Among 14 niobium-doped crystals that contain oxygen, which one has a change in volume per atom of 1.04 % (within 0.20 %)? We compute candidates singly with PET-OMat-S in UPET.

For each candidate, the table gives the distance to the site's neighbours known from earlier calculations.

| candidate | crystal structure | defect | mean distance to neighbours (Å) |
|---|---|---|---|
| SrTiO3 | cubic perovskite | Nb-doped, cell of 40 atoms | 2.00 |
| HfGeO4 | I4_1/a | Nb-doped, cell of 24 atoms | 2.19 |
| Ba2ZrHfO6 | P4/mmm | Nb-doped, cell of 40 atoms | 2.05 |
| WTeO6 | R-3 | Nb-doped, +1% biaxial strain in the (0001) plane, cell of 32 atoms | 1.98 |
| MnSnO3 | R-3 | Nb-doped, cell of 40 atoms | 2.05 |
| GeO2 | Pbcn | Nb-doped, cell of 24 atoms | 2.03 |
| ScTaO4 | Pc | Nb-doped, cell of 24 atoms | 2.10 |
| Li2ZrWO6 | R3 | Nb-doped, cell of 40 atoms | 2.02 |
| WMoO6 | P4/mmm | Nb-doped, cell of 32 atoms | 1.98 |
| InGaZnO4 | R3m | Nb-doped, cell of 28 atoms | 1.98 |
| Zr4H7O | P-43m | Nb-doped, cell of 24 atoms | 2.05 |
| GeSn3O8 | Cmmm | Nb-doped, cell of 24 atoms | 2.04 |
| PbO2 | Pa-3 | Nb-doped, cell of 48 atoms | 2.05 |
| ScTa2AlO8 | Imm2 | Nb-doped, cell of 36 atoms | 2.03 |

Among niobium-doped crystals that contain oxygen, a larger distance to the site's neighbours mostly goes with a smaller change in volume per atom, according to earlier results. This guides our choice of candidates. A first calculation for Nb-doped Zr4H7O yields −1.64 %. The result falls short of the target. Next comes Nb-doped WTeO6, whose distance to the site's neighbours is smaller at 1.98 Å, and it yields 1.09 %. This meets the target 1.04 %, so this crystal is the one we look for. The search ends after two runs.